# Identifying a crystal with a specified effective hole mass among crystals of four elements

This section searches 13 crystals of four elements for an effective hole mass of 3.362 mₑ, with a tolerance of 0.070 mₑ. The effective hole mass of each candidate is computed in turn with VASP at the mBJ level. Structural relaxation had been carried out beforehand with HSE06.

From earlier calculations, the band gap of each candidate is known. The values are given in the following table.

```
candidate,structure,band gap (eV)
BeCdSi2As4,I-4,1.652
LiAl2AgS4,I-4,3.753
Al2CuAuS4,I-4,1.892
LuScTa2O8,I-4m2,5.028
InB4Sb4P,I-4,1.111
Zn2GaAgS4,Ama2,1.587
Cd2Sn2AsP3,C2,0.994
Cd2Si2AsP3,C2,1.990
Li8GeSnO8,Amm2,5.282
CdCu2SiTe4,Ama2,0.761
Hf2SiGeO8,I-4m2,7.162
Ga4InSb4P,I-4,0.910
CdCu2SiTe4,I-42m,0.957
```

The choice was guided by earlier results for crystals of four elements, in which a larger band gap mostly comes with a larger effective hole mass.

The search begins with Li8GeSnO8, which gives 1.984 mₑ. The value is under the target. Next is Hf2SiGeO8, whose band gap is larger, at 7.162 eV. The result is 3.362 mₑ. This crystal is therefore the one that was looked for.